### Setting the mean nearest-neighbour distance of ZrTiN2 (R-3m) by adjusting the biaxial strain in the (0001) plane

Here I determine the biaxial strain in the (0001) plane at which ZrTiN2 (R-3m) reaches a mean nearest-neighbour distance of 2.197 Å, within 0.002 Å, by calculation with PBEsol in VASP 6.6.1. The settings available to me are -1.5, 0, +1.5 and +3 %, and nothing in between.

I start at 0 %, which gives 2.182 Å. So far the value is too low. From physics, stretching a crystal usually moves its atoms apart. I therefore continue with +3 %, and the result is 2.209 Å. I draw a straight line through the last two results. It meets the target near +1.7 %, so I run at +1.5 %, the closest setting, and get 2.196 Å. This satisfies the tolerance, so no further run is needed.